Our task is to find the share of Ge replaced by C that brings the band gap of SiGeO4 (C222_1) to 6.417 eV, within 0.090 eV. Each trial is a calculation with HSE06@PBE, run in GPAW. These results rest on structures relaxed with PBE, which is another method than the one used here. Not every setting can be computed. The runs are limited to 0, 25, 50, 75 and 100 %.

Our first run is at 25 %. It yields 6.242 eV. This falls short of the target. A single run cannot tell us which way to move, so we add a run at 50 %. It gives 6.479 eV.

That value is near enough to the target, so we stop after two runs. For exactly 6.417 eV, interpolation between the runs suggests a setting of about 43.5 %.